### Search over strain along [010] under uniaxial stress for a chosen density of FeCoPt (Imm2)

For FeCoPt (Imm2), the strain along [010] under uniaxial stress is varied until the density reaches 13.814 g/cm³ within 0.005 g/cm³. All runs use PBEsol in VASP 6.6.1. Only the settings -1, 0, +1 and +2 % are supported for runs.

The initial run is made at -1 % and gives 13.825 g/cm³. The current value is too high. Since stretching a crystal usually lowers its density, the next run uses +1 %, which gives 13.776 g/cm³. The target lies between the results at -1 % and +1 %, so the next run is at 0 %, between them. It gives 13.802 g/cm³. Between -1 % and 0 % the result passes the target of 13.814 g/cm³, but both values stay outside the tolerance and no further setting is available. The best result is 13.825 g/cm³, at -1 %. A straight line through the two results reaches the target at about -0.5 %.